## MgO (rock salt): adjusting thickness of a film with (001) faces to obtain a required minimum direct gap

The aim is to find the thickness of a film with (001) faces at which MgO (rock salt) attains a minimum direct gap of 3.3 eV (tolerance 0.1 eV). Calculations with PBE+D4 in CP2K 2026.2 are used to answer this. The structures used here are those obtained from an earlier relaxation with PBE. The admissible settings are limited to 4.3, 8.5, 12.8 and 17 Å.

A first calculation is made at 12.8 Å, with the result 3.7 eV. Being too high, the result calls for a second run to establish the direction. At 17 Å, the value is 3.8 eV. The change moved away from the target. The next run is therefore made on the opposite side, at 4.3 Å, and yields 3.4 eV. The target is thereby reached within the tolerance, which ends the search after a total of three runs.